**Searching among crystals of three elements for a target refractive index**

Which of 12 crystals of three elements has a refractive index of 1.865, within 0.030? To find out, the refractive index was calculated for one candidate after another with EV93 in VASP. The geometries come from an earlier relaxation with r2SCAN.

The following table shows the minimum direct gap of each candidate, which was obtained in earlier calculations.

```
candidate,structure,minimum direct gap (eV)
Ba3Ta2O8,R-3m,5.359
LiYS2,I-42d,3.634
Sr3Ta2O8,R-3m,4.994
MgAl2Se4,I-42m,2.775
ZnSnO3,R3c,1.726
LiGaS2,I-42d,3.713
AlAgS2,P3m1,2.325
AlAgO2,P3m1,2.097
LiTaO3,R3c,4.140
MgGa2Se4,I-42m,1.788
AlAgSe2,P3m1,1.508
LaAgO2,P6_3/mmc,3.357
```

Among crystals of three elements, previous results show that the refractive index is mostly lower where the minimum direct gap is larger, so the choice was guided by the minimum direct gap. The search started with ZnSnO3, giving a refractive index of 2.100. Since the result is too high, I moved to AlAgS2, whose minimum direct gap is larger at 2.325 eV, and this gives 2.638. This is further from the target than before, despite the minimum direct gap of AlAgS2, so the minimum direct gap alone cannot guide the search. I carried on nonetheless. Since the result is too high, I moved to Ba3Ta2O8, whose minimum direct gap is larger at 5.359 eV, and this gives 1.874. Since this is within the tolerance, the search ended here with the crystal that was being looked for, having needed three runs.